### Which value of the strain along [1-100] under uniaxial stress brings NaCoO2 (R-3m) to the wanted volume per atom

To see where the volume per atom of NaCoO2 (R-3m) comes to 9.664 Å³ within 0.005 Å³, I varied the strain along [1-100] under uniaxial stress and calculated each case with PET-OMat-S in UPET 0.3.1. Runs are possible only at -1, -0.5, 0, +0.5 and +1 %.

My first run, at -0.5 %, gave 9.588 Å³. The last result was too low, and since stretching a crystal usually gives it more volume, +0.5 % was the sensible next setting. That run gave 9.641 Å³. A linear estimate from the two latest runs gives about +0.93 %. The nearest available setting is +1 %, and there the result was 9.667 Å³. This is close enough to 9.664 Å³, and the search ended with that run.